We look for the biaxial strain in the (001) plane at which Ga2In2GeO8 (C2/m) has a minimum direct gap of 1.51 eV. A result within 0.02 eV of this counts as a match. All runs use PBEsol in VASP 6.6.1. To answer this, we work with a short list of settings: -3, -2, -1 and 0 %. No other settings can be used for the runs.

As a starting point we choose -3 %, and the calculation gives 1.87 eV. A value that is too high at an extreme setting narrows the search a good deal: only the settings on one side are left. Following this, we move on to -2 %. The calculation gives 1.73 eV.

A linear estimate from the last two runs puts the target at about -0.4 %. The nearest setting we can use is 0 %, which gives 1.52 eV. That result lies within the tolerance, and we can stop here. The search took three runs.